**Selecting from crystals of space group Aem2 that contain selenium on the basis of Young's modulus**

Among 9 crystals of space group Aem2 that contain selenium, the aim is to find one with a Young's modulus of 58.19 GPa, within 1.00 GPa, by calculating the Young's modulus with PET-OMat-S in UPET 0.3.1 for one candidate after another. The mean nearest-neighbour distance of each candidate is known from earlier calculations and is listed below.

```
candidate      mean nearest-neighbour distance (Å)
Zn4TeSe2S                                    2.458
Ag2HgGeTe3Se                                 2.644
TiZnCu2Se2S2                                 2.315
CdAg2SnSe4                                   2.603
GaCuSiSe4                                    2.339
CdAg2SnTe2Se2                                2.688
In2CuAgSe4                                   2.503
ZrZnCu2Se4                                   2.434
CuAgHgGeSe4                                  2.473
```

For crystals of space group Aem2 that contain selenium, earlier results indicate that the Young's modulus is mostly lower where the mean nearest-neighbour distance is larger. The search uses this as a guide.

First comes Zn4TeSe2S, with a Young's modulus of 68.86 GPa. That is too high, so a crystal with a larger mean nearest-neighbour distance comes next: CdAg2SnSe4, whose mean nearest-neighbour distance is 2.603 Å. It gives 32.20 GPa. By a linear estimate from the last two results, the target corresponds to a mean nearest-neighbour distance of about 2.500 Å. The closest remaining candidate, In2CuAgSe4 at 2.503 Å, gives 42.77 GPa. Next, because the value is too low, comes CuAgHgGeSe4, whose mean nearest-neighbour distance of 2.473 Å is smaller. Its result is 42.78 GPa. The search ends here without a suitable crystal. Its guiding rule, applied to the results obtained so far, points to a mean nearest-neighbour distance between 2.458 Å and 2.473 Å, yet no remaining candidate lies in this interval. Closest was Zn4TeSe2S, with 68.86 GPa.